This section determines, by r2SCAN calculations in VASP, the biaxial strain in the (001) plane that brings the mean nearest-neighbour distance of Ti2CuS4 (spinel) to 2.3135 Å within 0.0020 Å. The set of permitted settings is restricted to -2, -1, 0, +1 and +2 %.

A first calculation at 0 % returns 2.3007 Å. Present result: too low. Relevant relation: stretching a crystal usually moves its atoms apart. Next setting: +1 %. Result at +1 %: 2.3071 Å. The linear estimate based on the last two runs is +2.0 %. At +2 %, the nearest setting available, the result is 2.3142 Å. The deviation from 2.3135 Å is within the tolerance. The search is complete after three runs.